We search 13 crystals that contain barium for a formation energy of −2.3946 eV/atom, within 0.1000 eV/atom. One candidate is calculated at a time, with PBEsol in Quantum ESPRESSO. The table lists the mean atomic mass of each candidate. These values are already known.

| candidate | mean atomic mass (u) |
|---|---|
| BaSr2Zr2Nb2O12 (R3m) | 45.94 |
| Ba2SnPbO6 (I4/m) | 69.66 |
| BaSeS (Cc) | 82.79 |
| Ba2SrSi6 (P-3m1) | 58.98 |
| Ba2TaBiO6 (Fm-3m) | 76.06 |
| BaTaIr6Si4 (P6/mmm) | 132.00 |
| BaNiCu2 (R3m) | 80.78 |
| BaSrBi6 (P4/mmm) | 184.85 |
| BaSrTiSnO6 (I-4) | 48.75 |
| Ba10As5Br4Cl (R-3m) | 105.15 |
| BaSe (rock salt) | 108.15 |
| Ba3Ge2 (P4_32_12) | 111.45 |
| BaCaS2 (R-3m) | 60.38 |

Earlier results for crystals that contain barium show that those with a higher mean atomic mass mostly have a higher formation energy. This guides the choice.

The first candidate is Ba2SrSi6. Its formation energy comes out as −0.4199 eV/atom. The result is above the target. Next is BaSr2Zr2Nb2O12, whose mean atomic mass is lower, at 45.94 u. It gives −3.1548 eV/atom. A linear estimate from the last two results gives a mean atomic mass of about 49.56 u. The closest remaining candidate is BaSrTiSnO6, at 48.75 u. The result is −2.7727 eV/atom. The search ends without a match. Based on the results so far and the search rule, the wanted crystal should have a mean atomic mass between 48.75 u and 58.98 u. No untried candidate has a mean atomic mass in that range. The closest result was for BaSrTiSnO6, with −2.7727 eV/atom.